# On the strain along [001] under uniaxial stress at which BaO2 (I4/mmm) attains a set density

Sought: the strain along [001] under uniaxial stress at which the density of BaO2 (I4/mmm) reaches 5.59 g/cm³, within 0.01 g/cm³. This is answered by calculations with r2SCAN in the unnamed plane-wave code. Calculations are possible at -0.75, 0, +0.75 and +1.5 % and at no other setting.

At 0 %, the first result is 5.65 g/cm³.
So far the result is too high. It is known that stretching a crystal usually lowers its density. The next setting was therefore +1.5 %, which gave 5.59 g/cm³.
The target of 5.59 g/cm³ is met within the tolerance. The search is complete after two runs.